Among 13 crystals that contain aluminium, one with a volume per atom of 25.8 Å³ within 0.6 Å³ is sought. Candidates are calculated one after the other with PBEsol using VASP. The mean atomic mass of each candidate is already known and is listed in the following table.

```
candidate,mean atomic mass (u)
YScAl2N4 (P4/mmm),30
ScTiAlBiO6 (R3),42
Al4Tl4Sb3AsP4 (P3m1),93
AlRh (CsCl type),65
AlGaCu (half-Heusler),53
AlAg3 (I4/mmm),88
Sc4AlGaN6 (P4/mmm),30
Ti2Al6Mo (C222),39
AlGaAg2S4 (P222_1),55
Al3BiAs2 (Imm2),73
AlGa3In2As6 (P3m1),76
Sc2TiAlO6 (P4/mmm),26
Al2GaIn2N5 (I-4m2),42
```

For crystals that contain aluminium, previous results suggest that the mean atomic mass and the volume per atom tend to rise together: those with a higher mean atomic mass mostly have a larger volume per atom. This serves as a guide in the present search.

The search begins with AlGaAg2S4, for which the calculation gives 20.8 Å³. This value is too low, so a crystal with a higher mean atomic mass is considered next: Al3BiAs2, whose mean atomic mass is 73 u. It gives 25.6 Å³. The deviation from the target lies within the tolerance. This crystal is accordingly the one sought, found after two runs.